**Finding the share of N replaced by O at which TaNb4N5 (Cm) reaches a given lattice parameter b**

The question is at which share of N replaced by O the lattice parameter b of TaNb4N5 (Cm) reaches 2.9613 Å, within 0.0001 Å. I answered it with MACE-MPA-0 calculations in MACE 0.3.16. The available settings for runs are 0, 6.67, 10 and 20 %, and no others.

Run one, at 0 %: 2.9635 Å. With the first run at the limit of the range giving a value that was too high, every remaining setting lies on one side of it. Next in line was 6.67 %, which gave 2.9616 Å. Since the last step helped but not enough, the next setting is 20 %, which gives 2.9488 Å. The target lies between the results at 6.67 % and 20 %, so the next run is at 10 %, between them. It gives 2.9613 Å. That is within the tolerance of the target, so the search ends here.